### How the in-plane stress of ZrHfMo4N6 (P312) depends on biaxial strain in the (0001) plane: status of the search

The aim of this search is the biaxial strain in the (0001) plane that brings the in-plane stress of ZrHfMo4N6 (P312) to -3.036 GPa within 0.600 GPa. All runs use r2SCAN in VASP. For this question I am limited to the settings -1, -0.5, +0.5 and +1 %, and I cannot place runs between them.

At +1 % I get 5.771 GPa. The value so far was too high. Since more stretching needs more tensile stress, I moved to +0.5 %, on the side this points to, and obtained 2.945 GPa.

The linear estimate from the last two runs is about -0.56 %. At -0.5 %, the nearest setting I can use, the result is -3.137 GPa. This meets the target: at -0.5 % the result is -3.137 GPa, after three runs in total.

The runs described in this report are summarised below in the order they were made.

| strain (%) | in-plane stress (GPa) |
|---|---|
| 1 | 5.771 |
| 0.5 | 2.945 |
| -0.5 | -3.137 |